For ZrHfO4 (Cmmm), we want to find the biaxial strain in the (001) plane at which the density comes to 7.32 g/cm³, within 0.02 g/cm³. We answer this with calculations using PET-OMat-S in UPET. Before we look for an answer, keep in mind that calculations can only be run at a fixed set of settings, namely -1.5, 0, +1.5 and +3 %.

The search starts at +1.5 %, where the result is 7.02 g/cm³. At this point the result is too low. Here a basic fact helps us: stretching a crystal usually lowers its density. Following it, we choose 0 % for the next run and obtain 7.16 g/cm³. A linear estimate from the last two runs puts the target at about -1.7 %. The nearest setting we can use is -1.5 %, which gives 7.31 g/cm³. We have reached 7.32 g/cm³ within the tolerance, and the search ends here.